### Reaching a target density in NbWMo2S8 (Pmm2) by adjusting the strain along [010] under uniaxial stress

We seek the strain along [010] under uniaxial stress at which NbWMo2S8 (Pmm2) has a density of 5.59 g/cm³, to within 0.01 g/cm³. The answer comes from rev-vdW-DF2 calculations run in VASP 6.6.1. The accessible settings are limited to -3, -2, -1 and 0 %.

At -2 %, the first calculation gives 5.64 g/cm³.
So far the value is too high. The relevant fact is that stretching a crystal usually lowers its density. Accordingly, 0 % is tried next. Its result is 5.54 g/cm³.
A straight line through the last two runs reaches the target at about -1.0 %. The nearest available setting is -1 %, which gives 5.59 g/cm³.
This meets the target of 5.59 g/cm³ within the tolerance. Three runs were needed in total.